The question is at which strain along [100] under uniaxial stress the uniaxial stress of ZnAg2C4S4N4 (C2/c) reaches 0.426 GPa, within 0.040 GPa. Calculations with PBEsol in VASP answer it. No runs can be made at settings other than -1.5, -0.75, +0.75 and +1.5 %.

The first run is made at −1.5 %. It gives −0.414 GPa.

Status: the value is too low. Known relation: more stretching needs more tensile stress. Next setting: −0.75 %. Result: −0.205 GPa.

Drawing a straight line through the last two runs puts the target at about +1.51 %. The run is made at +1.5 %, as close as possible. It gives 0.429 GPa.

The condition is fulfilled. No further runs are needed.

The table below lists all runs described above, in the order in which they were made.

| strain (%) | uniaxial stress (GPa) |
|---|---|
| −1.5 | −0.414 |
| −0.75 | −0.205 |
| 1.5 | 0.429 |